Here the question is which crystal among 10 films with (110) faces reaches an ionisation energy of 5.4 eV, within 0.1 eV. We calculate the ionisation energy candidate by candidate with r2SCAN in VASP 6.6.1.

Earlier calculations already give the band gap for each candidate, as listed in the following table.

| candidate | crystal structure | film | band gap (eV) |
|---|---|---|---|
| MgSiAs2(110) | I-42d | 10.5 Å | 1.2 |
| GaAs(110) | zinc blende | 4.0 Å | 1.9 |
| Cs2YAgF6(110) | Fm-3m | 13.3 Å | 3.1 |
| K2NaAlF6(110) | Fm-3m | 11.5 Å | 6.4 |
| Li3ICl2(110) | I4/mmm | 5.5 Å | 5.9 |
| PaYO4(110) | I4_1/amd | 3.8 Å | 3.4 |
| Ba2MgSO6(110) | Fm-3m | 11.0 Å | 1.7 |
| ZrO2(110) | I4_1/amd | 5.7 Å | 4.4 |
| AgGaS2(110) | I-42d | 10.0 Å | 2.1 |
| BaO2(110) | I4/mmm | 16.0 Å | 2.7 |

We can guide the search with a trend seen in earlier results for films with (110) faces: where the band gap is larger, the ionisation energy is mostly higher as well.

Our first choice is Li3ICl2(110). Its ionisation energy is 7.0 eV.

The result lies above the target. Following the rule of thumb, we pick a crystal whose band gap is smaller, namely Cs2YAgF6(110) (3.1 eV), and obtain 5.9 eV.

A straight line through the last two results puts the target at a band gap of about 1.8 eV. Nearest remaining: GaAs(110) (1.9 eV), which gives 5.5 eV.

This crystal is therefore the one we were looking for, and the search ends here.